Among 10 crystals that contain nitrogen, we search for one whose density is 9.314 g/cm³ within 0.200 g/cm³. The candidates are calculated one by one with PET-MAD-S 1.6, using UPET 0.3.1.

For every candidate we already know the mean atomic mass, as listed below.

```
candidate	structure	mean atomic mass (u)
RbYCdN2	Ima2	62.96
NbN	P-62m	53.46
ZrNb2N3	P2/m	53.18
Sc2B3N5	C2	19.24
Nb2Mo2CN3	P3m1	53.97
WN	P6_3mc	98.92
HfSi2Ge3N8	Pm	40.33
AlIn2AsN4	I-42m	48.45
Mo3N2	R-3m	63.17
Al5GaP2N4	P3m1	26.88
```

Earlier results for crystals that contain nitrogen show that those with a higher mean atomic mass mostly also have a higher density. We used this to guide the choice of candidates. Our first candidate, NbN, gives a density of 7.726 g/cm³. To bring the value up, we take RbYCdN2, which has a higher mean atomic mass (62.96 u). This gives 4.264 g/cm³. With RbYCdN2 the value went the wrong way, contrary to the rule of thumb. This shows that the mean atomic mass alone does not decide the result, and the search goes on. To bring the value up, we take WN, which has a higher mean atomic mass (98.92 u). This gives 16.286 g/cm³. Too high, so we move to a lower mean atomic mass. The candidate Mo3N2 has 63.17 u and gives 9.349 g/cm³. This is the crystal we were looking for, so the search ends here.